PBEsol calculations with VASP locate the share of N replaced by S giving NbN (WC type) a lattice parameter a of 2.94 Å (tolerance 0.01 Å). Calculations are available only at 0, 5.56, 12.5 and 25 %.

Starting at 25 % gives 3.03 Å. An end setting was tried first, and its result exceeded the target. Settings on one side are left, so 12.5 % is run next, yielding 2.99 Å. Continuing beyond the last setting to 0 % gives 2.93 Å. This is within tolerance of the target, and no further runs are needed. By interpolation, the value 2.94 Å itself corresponds to about 2.08 %.